NaCNO (R3m): search over pressure for a target density

Question for this entry: at which pressure does the density of NaCNO (R3m) come to 2.210 g/cm³ (within 0.020 g/cm³)? I answer it with r2SCAN runs in GPAW 26.7.0. I can only run the calculations at 0, 2.5, 5, 7.5 and 10 GPa.

I started at 0 GPa and got 1.938 g/cm³. The current value is too low, and pressure raises the density. That points me to 5 GPa, which came out at 2.206 g/cm³. This is within tolerance, so the search ends after two runs.